# Screening crystals that contain gold by maximum zone-centre phonon frequency without LO shift

The question was which of 11 crystals that contain gold has a maximum zone-centre phonon frequency without LO shift of 236.5 cm⁻¹, to within 5.0 cm⁻¹. I calculated the maximum zone-centre phonon frequency without LO shift for one candidate at a time with PET-OMat-S in UPET 0.3.1.

For guidance, the table below gives the known mean atomic mass of each candidate.

| candidate | mean atomic mass (u) |
|---|---|
| YAu (CsCl type) | 142.94 |
| CuAuI2 (R3m) | 128.58 |
| K6InAuS4 (R-3) | 56.22 |
| In2Au3Sb5 (R3m) | 142.94 |
| Au2Ge2S5 (P-3m1) | 77.72 |
| Cu2AuSn (P3m1) | 110.69 |
| Mn2NiAu (P4/mmm) | 91.38 |
| CuAgAu2 (Heusler) | 141.34 |
| CuAgAu2Sn2 (Cmcm) | 133.80 |
| NiAgAu2 (F-43m) | 140.13 |
| Cd2AgAuBi2 (R3m) | 157.94 |

Among crystals that contain gold, a higher mean atomic mass usually goes with a lower maximum zone-centre phonon frequency without LO shift, at least in earlier results. That steered which candidates I picked.

1. The search began with CuAgAu2Sn2, giving 171.6 cm⁻¹.
2. Too low, so I moved to a crystal with a lower mean atomic mass, namely Mn2NiAu (91.38 u), which gave 228.8 cm⁻¹.
3. Going by a straight line through the last two results, the target should lie at a mean atomic mass near 85.67 u. I chose Au2Ge2S5 (77.72 u), the closest of those not yet tried, and got 239.6 cm⁻¹.

So this is the crystal in question, and the search ended after three runs.